This search looks for a crystal among 12 crystals of space group P6_3mc whose minimum direct gap comes to 4.34 eV, to within 0.10 eV. Each is calculated in turn with HSE06 in VASP. Before this step, each structure was relaxed with PBE. Known mean atomic mass for each candidate:

| candidate | mean atomic mass (u) |
|---|---|
| HfSiO4 | 45.1 |
| Ga2InN3 | 49.4 |
| HgS | 116.3 |
| PbS | 119.6 |
| MgZn2O3 | 33.8 |
| LiCoO2 | 24.5 |
| MgZnSe2 | 61.9 |
| NaGeN | 36.5 |
| Mg2SiO4 | 20.1 |
| CaIn2AsP | 75.1 |
| SnC | 65.4 |
| NaSnP | 57.6 |

For crystals of space group P6_3mc, a higher mean atomic mass has mostly gone with a smaller minimum direct gap in earlier results. That trend steers the selection.

Starting point MgZnSe2, result 2.62 eV. The result is below target, so MgZn2O3, with a lower mean atomic mass of 33.8 u, is next. It gives 3.00 eV. Result too low. Next candidate Mg2SiO4, mean atomic mass 20.1 u, lower than before. Result 4.41 eV. The result is close enough to 4.34 eV, so this crystal is the one. Search finished.